**Screening crystals of two elements by minimum direct gap**

Which of 14 crystals of two elements attains a minimum direct gap of 0.83 eV, within a tolerance of 0.05 eV? Candidates are calculated in turn, at the LDA (VWN) level in FLEUR MaX-R8.1. Structural relaxation had been carried out in advance with r2SCAN+D3(BJ). The table below gives the mean atomic mass of each candidate, which is known in advance.

| candidate | mean atomic mass (u) |
|---|---|
| GaS (R-3m) | 51 |
| HgSe (P3_221) | 140 |
| ZnSe (P4/nmm) | 72 |
| ZnSe (wurtzite) | 72 |
| SiS2 (P4_2/nmc) | 31 |
| As2S3 (Pnma) | 49 |
| HfS2 (P2_1/m) | 81 |
| HfS2 (Pa-3) | 81 |
| ZrSe2 (P2_1/c) | 83 |
| SiS2 (CdI2 type) | 31 |
| MgSe2 (Pa-3) | 61 |
| TeBr2 (rutile) | 96 |
| BeS (P-3m1) | 21 |
| HfS2 (Fd-3m) | 81 |

The choice is guided by earlier results for crystals of two elements, in which the minimum direct gap is mostly smaller where the mean atomic mass is higher.

We begin with BeS, which gives 4.53 eV. The next candidate, HgSe, has a higher mean atomic mass, namely 140 u, since the last result was too high. Its value is 0.83 eV. This is the crystal that was sought, and the search ends after two runs.